Among 15 crystals that contain antimony, a crystal with an effective electron mass of 0.49 mₑ within 0.04 mₑ is sought. The effective electron mass is calculated for one candidate at a time, with AM05 in SIESTA 5.4.2.

Values of band gap from earlier calculations are available for all candidates. They are given below.

| candidate | structure | band gap (eV) |
|---|---|---|
| AgSbO2 | C2/m | 1.52 |
| Al3Ga3Sb2As4 | Cm | 0.67 |
| Na3SbS4 | I-43m | 1.69 |
| Li3Hg2SbO6 | C2/m | 0.72 |
| AlSb | wurtzite | 1.06 |
| Ga8SbAsP6 | Cm | 0.59 |
| GaBSbP | P3m1 | 0.71 |
| Al3Sb2As | I-4m2 | 0.97 |
| Li2TaSbO6 | R-3 | 2.67 |
| AlGa3SbAs3 | Cm | 0.35 |
| Li2BiSbO6 | R3 | 1.34 |
| NaSbF6 | Fm-3m | 4.44 |
| TaAg2SbO6 | R-3 | 1.35 |
| Al5GaSb2As4 | P1 | 1.05 |
| InSbSe2 | P3m1 | 0.58 |

The choice is guided by earlier results for crystals that contain antimony, in which a larger band gap mostly came with a larger effective electron mass.

1. The effective electron mass of Ga8SbAsP6, taken first, comes out as 0.10 mₑ.
2. With the result too low, Na3SbS4 is calculated next, as its band gap of 1.69 eV is larger. The value obtained is 0.80 mₑ.
3. A linear estimate from the last two results places the target at a band gap near 1.20 eV. The closest remaining candidate is AlSb, at 1.06 eV, which yields 0.15 mₑ.
4. By linear estimate, the target corresponds to a band gap of about 1.39 eV. The next candidate is therefore TaAg2SbO6, whose band gap is 1.35 eV. It gives 0.51 mₑ.

The target of 0.49 mₑ is met, so this is the crystal that was looked for.